The task is set for ZnGeP2 (chalcopyrite). At which isotropic strain does its pressure come to 6.81 GPa, within 0.40 GPa? Calculations with LDA in the unnamed code are used to answer this. Available settings: -3, -2.25, -1.5 and -0.75 %. No other settings can be run.

The starting point is -0.75 %. There, 2.11 GPa is found.

The present value is too low. The side to search is set by a known relation: compressing the lattice raises the pressure. Accordingly -1.5 % is used. It yields 4.46 GPa.

A straight line through the last two results points to about -2.25 %. The closest available setting, -2.25 %, gives 7.07 GPa.

This is within the tolerance, and the search ends.